Here the candidates are 14 crystals that contain scandium, and the target is a maximum zone-centre phonon frequency without LO shift of 1060.7 cm⁻¹ within 20.0 cm⁻¹. We compute it with PET-OMAD-S in UPET for one crystal at a time.

As a guide we use the mean atomic mass, known for all candidates and listed below.

```
candidate              mean atomic mass (u)
ScAuSi (half-Heusler)                    90
Sc2InN3 (I4/mmm)                         41
ScGeSbSe4 (I-4m2)                        79
ScInN2 (I-42d)                           47
YScIn2N4 (Cm)                            52
ScV2GaO8 (P-1)                           29
Y3Sc2InN6 (P3m1)                         46
Sc2Cd2P2C (P-6m2)                        56
YScB4N6 (Cm)                             22
YSc2GaN4 (I-4m2)                         38
ScAlAu2 (Heusler)                       116
Sc2GaC2 (I4/mmm)                         37
ScP (rock salt)                          38
Sc3GaIn3N7 (R3m)                         46
```

For crystals that contain scandium, earlier results suggest a simple rule: a higher mean atomic mass usually means a lower maximum zone-centre phonon frequency without LO shift. We let this rule steer the search. Our first candidate, ScV2GaO8, gives 841.6 cm⁻¹. The result is below target, so YScB4N6, with a lower mean atomic mass of 22 u, is next. It gives 1067.4 cm⁻¹. We have found the crystal we were looking for, after two runs.